**Search among crystals that contain hafnium for a crystal with a specified elastic constant C11**

Among 11 crystals that contain hafnium, the aim was to find one with an elastic constant C11 of 327.1 GPa within 8.0 GPa. The elastic constant C11 was calculated for one candidate at a time with SevenNet-0 in SevenNet.

The table below gives the mean nearest-neighbour distance for each candidate, as obtained in previous calculations.

```
candidate,mean nearest-neighbour distance (Å)
ZrHf2N2 (R3m),2.27
ZrHfCd2O6 (P4/mmm),2.22
HfC (zinc blende),2.18
Zr2HfNbO8 (P-4m2),2.07
HfTiPb2O6 (R3m),2.08
ZrHfC2O8 (I-4m2),1.54
BaHfO2F2 (R3m),2.21
Hf5Cd (P-62m),3.13
Zr2HfMoO8 (P-4m2),2.11
ZrHf2TiN4 (R3m),2.21
HfCrC2 (R-3m),2.15
```

For crystals that contain hafnium, previous results indicated that a larger mean nearest-neighbour distance was mostly accompanied by a lower elastic constant C11. This trend was used to choose the next candidate.

1. The search began with Zr2HfNbO8, which gave 307.2 GPa.
2. The next candidate, ZrHfC2O8, was chosen for its smaller mean nearest-neighbour distance of 1.54 Å, because the previous value was too low. It gave 333.6 GPa.

This crystal was therefore the one sought, and the search ended.